**Which of the crystals that contain iron has the wanted mean nearest-neighbour distance**

We seek, among 12 crystals that contain iron, one with a mean nearest-neighbour distance of 2.609 Å (tolerance 0.020 Å). Candidates are calculated one by one with PBE in Quantum ESPRESSO.

The mean atomic mass, already known for each candidate, is listed below.

| candidate | mean atomic mass (u) |
|---|---|
| Mn3Fe5Pt2 (R-3m) | 83 |
| Fe7Ni (Im-3m) | 56 |
| FeCoPt (I4mm) | 103 |
| FeNi3PdPt3 (P-4m2) | 115 |
| FeNiPt2 (P4/mmm) | 126 |
| FeCo2Ni (R-3m) | 58 |
| FeCl2 (rutile) | 42 |
| TaFePb2O6 (P4/mmm) | 75 |
| FeNiB (Fmmm) | 42 |
| FeNiF4 (Cmmm) | 32 |
| Ga2Fe3Mo3C2 (P-4m2) | 62 |
| LiFe6P4 (P-6m2) | 42 |

In earlier results for crystals that contain iron, the mean atomic mass and mean nearest-neighbour distance mostly rise together, a higher mean atomic mass going with a larger mean nearest-neighbour distance. This shapes the choice.

We begin with FeNiF4, which gives 2.011 Å.

Below target, so the next candidate has a higher mean atomic mass. This is FeNi3PdPt3, at 115 u, giving 2.601 Å.

This crystal therefore meets the requirement, which ends the search.